### Pressure as a handle on the lattice parameter c of AlInAs2 (P-4m2)

The goal is to find the pressure at which the lattice parameter c for AlInAs2 (P-4m2) comes to 5.82 Å, within 0.01 Å. I ran LAK calculations in VASP at several settings. Only 0, 2, 4, 6 and 8 GPa are available as settings for the runs, so intermediate values can't be checked directly.

First run: 0 GPa, giving 5.98 Å. The current value is too high, and pressure usually shortens the lattice parameters. That makes 4 GPa the sensible next step. It gave 5.87 Å. A straight-line fit to the last two runs points to about 5.8 GPa. The nearest setting is 6 GPa, with a result of 5.82 Å. Good enough, as it's inside the tolerance, and the search ends there.